Picking one of the crystals with the Heusler structure by its longitudinal speed of sound

I looked for a crystal among 12 crystals with the Heusler structure whose longitudinal speed of sound is 5.24 km/s to within 0.10 km/s, computing one at a time with PET-OMat-S in UPET.

Earlier calculations give the volume per atom of each candidate:

```
candidate  volume per atom (Å³)
AlFe2Sn                   13.46
MnFe2Ge                   11.46
Li2GdIn                   20.70
Al2CoCu                   12.40
Ac2ZnSn                   32.34
Ac2ZnPb                   33.47
MnGaCo2                   11.52
Ac2ZnGe                   29.54
ZnNi2Pb                   14.85
FeRu2Pb                   15.88
Al2CoAg                   13.96
Mn2FeCo                   11.25
```

Earlier results for crystals with the Heusler structure show that a larger volume per atom mostly goes with a lower longitudinal speed of sound, which guides the choice here.

First candidate Ac2ZnGe, result 2.95 km/s. As the value fell short of the target, FeRu2Pb, whose volume per atom is smaller at 15.88 Å³, was calculated next and gave 4.75 km/s. Linear estimate: the target sits at a volume per atom near 12.16 Å³. Of the remaining candidates, Al2CoCu (12.40 Å³) is closest, giving 6.19 km/s. A linear estimate from the last two points gives a volume per atom of about 14.70 Å³. ZnNi2Pb (14.85 Å³) is nearest and gives 3.48 km/s. By a linear estimate the target needs a volume per atom of about 13.26 Å³. I ran AlFe2Sn (13.46 Å³), the nearest remaining, and got 5.63 km/s. A straight line through the last two results puts the target at a volume per atom of about 13.71 Å³. Closest among those left is Al2CoAg (13.96 Å³), which gives 5.27 km/s. That is the one, so no further candidates need to be checked.